The task is to pick out, from 8 crystals of space group P3m1 that contain antimony, a crystal whose maximum zone-centre phonon frequency without LO shift is 307 cm⁻¹ within 9 cm⁻¹. Candidates are run one after another with r2SCAN in VASP.

Earlier calculations already give the volume per atom of every candidate. Listed below.

```
candidate   volume per atom (Å³)
Ga2SbN                    18.920
InAlSb2                   32.249
InSbAsN                   22.613
Al2SbP                    24.725
Al2GaSbAs2                25.006
AlGa2Sb3                  29.118
CdSiSbN                   21.223
Ga3SbAs2                  24.780
```

Past results for crystals of space group P3m1 that contain antimony: where the volume per atom is larger, the maximum zone-centre phonon frequency without LO shift is mostly lower. Choosing candidates on that basis.

First candidate: AlGa2Sb3, maximum zone-centre phonon frequency without LO shift 324 cm⁻¹. Going to a larger volume per atom because the value is too high: InAlSb2, volume per atom 32.249 Å³, result 309 cm⁻¹. This crystal meets the target of 307 cm⁻¹. Search ended after two runs.